Which of 15 crystals that contain hafnium has a mean nearest-neighbour distance of 2.778 Å, within 0.030 Å? We compute the mean nearest-neighbour distance one candidate at a time with PBE in VASP.

Listed below is the mean atomic mass of each candidate, already known:

```
candidate    structure  mean atomic mass (u)
HfTi2MoN4         P3m1                    53
HfV2CN2           P3m1                    53
ZrHf4CN4           R3m                    87
Ca2HfTeO6         C2/m                    48
La2HfPbO6          R-3                    76
HfSnSe4             Pc                   102
BaHfAl2O6           R3                    47
HfSnSe4           R-3m                   102
HfW3O8            Immm                    72
Sr2HfTaO6       P4/mmm                    63
Hf2TiC3         I4/mmm                    73
Hf8AlGa3          P422                   139
Hf2TaNbV8          R3m                    87
ZrHfSe4           Cmmm                    98
Hf2TaSi9C12       P31m                    39
```

Earlier results for crystals that contain hafnium show that those with a higher mean atomic mass mostly have a larger mean nearest-neighbour distance, which guides the choice.

First up is HfTi2MoN4: 2.150 Å.

Since the value is too low, we pick HfSnSe4 (R-3m) with its higher mean atomic mass (102 u) and obtain 2.799 Å.

That is within tolerance. This crystal is the one looked for, and the search ends.